Here the question is which of 17 films that contain arsenic reaches an electron affinity of 4.47 eV, give or take 0.04 eV. The electron affinity is computed for one candidate at a time, with PBE+D4 in CP2K. The atomic positions and cell shapes had already been relaxed with PBEsol, not with the method used for these calculations.

The following table collects the band gap of the candidates, as obtained in earlier calculations.

\begin{tabular}{lrrr}
\hline
candidate & crystal structure & film & band gap (eV) \\
\hline
Al2In3As4N(010) & R3m & 4.0 Å & 1.7 \\
In2AsN(11-20) & P3m1 & 7.7 Å & 0.4 \\
GaB2As3(110) & Cmc2\_1 & 10.7 Å & 0.9 \\
GaInAs2(100) & – & 12 Å, As at the surface & 0.9 \\
In3AsP2(100) & I-4m2 & 6.3 Å & 0.5 \\
Ga2InSb2As(11-20) & P3m1 & 8.6 Å & 0.8 \\
GaIn4As5(11-20) & R3m & 8.5 Å & 1.0 \\
Ga2AsP(11-20) & P3m1 & 7.8 Å & 1.6 \\
Ga3In3As5P(100) & – & 12 Å, P at the surface & 1.0 \\
Ga3In3As5N(100) & – & 12 Å, N at the surface & 0.6 \\
Ga3In3SbAs5(100) & – & 12 Å, Sb at the surface & 1.0 \\
In5Sb2As3(100) & I-4m2 & 8.9 Å & 0.7 \\
GaIn2As2N(100) & Imm2 & 3.8 Å & 1.6 \\
InAs(110) & zinc blende & 10.8 Å & 0.7 \\
GaAs(11-20) & wurtzite & 4.0 Å & 1.8 \\
Al2InAs2P(010) & Cm & 6.1 Å & 0.4 \\
BaGa2As2(010) & P2\_1/c & 19.7 Å & 0.9 \\
\hline
\end{tabular}

Among films that contain arsenic, a larger band gap has mostly gone with a smaller electron affinity in earlier results. This guides which candidate to try next.

The first candidate is In5Sb2As3(100), and its electron affinity comes out as 3.95 eV. The result is too low. Going to a smaller band gap leads us to In2AsN(11-20) (band gap 0.4 eV), with a result of 4.48 eV. With this result inside the tolerance, the search stops here, after two runs.